This section looks for the biaxial strain in the (11-20) plane that gives InP (wurtzite) a minimum direct gap of 0.659 eV, within 0.006 eV. All runs use PBEsol in GPAW. Calculations are available only at -3, -2, -1 and 0 %.

At −3 %, the first run gives 0.777 eV.

A value that is too high came from the first run. That run used a setting at the end of the range. The remaining candidates all lie on one side. −1 % comes next. The result is 0.706 eV.

The last two runs define a straight line. It meets the target at about +0.3 %. The next run is at 0 %, the nearest available setting, and gives 0.659 eV.

The result matches the target of 0.659 eV within the tolerance. No further run is needed.